Target electron affinity of ZrHfS4 (single layer): determination of the biaxial strain in its plane

The biaxial strain in its plane is sought at which ZrHfS4 (single layer) has an electron affinity of 5.191 eV within 0.010 eV. Each run is an r2SCAN calculation in GPAW 26.7.0. The choice of setting is restricted to 0, +1.5, +3 and +6 %.

The search begins at +3 %, giving 5.064 eV. Too low. One run gives no direction, so a second is made at +6 %: 4.982 eV. By a straight line through the last two results, the target lies at about -1.6 %. Run at the nearest setting, 0 %: 5.192 eV. This meets the target within the tolerance, and no further runs are needed.